We ask at which pressure the volume per atom of Sr2AlSbO6 (Fm-3m) reaches 11.00 Å³, within 0.06 Å³, and answer this with PBE+D4 calculations in VASP. Runs are available at 0, 5, 10, 15 and 20 GPa and at no other settings.

Our first calculation was done at 0 GPa. It yields 11.91 Å³. The value so far is too high. Since pressure lowers the volume per atom, the next run moved to 5 GPa, which gave 11.57 Å³.

Following a straight line through the two most recent runs, we expect the target around 13.4 GPa. At 15 GPa, the nearest available setting, we obtain 11.03 Å³. This meets the target of 11.00 Å³ within the tolerance, which concludes the search.